# Finding the biaxial strain in the (001) plane that gives CdZnS2 (P-4m2) a chosen volume per atom

At which biaxial strain in the (001) plane does the volume per atom of CdZnS2 (P-4m2) come to 21.507 Å³, within 0.030 Å³? The following runs with PET-OMAD-S+D3(BJ) in UPET 0.3.1 settle this. The workflow can run calculations only at -2.4, -1.2, 0, +1.2 and +2.4 %.

At 0 %, the first calculation gives 21.215 Å³.

The current value is too low. Since stretching a crystal usually gives it more volume, the next setting has to lie on the side that corrects this, which is +2.4 %. It gives 21.503 Å³. The result is within the tolerance, which ends the search.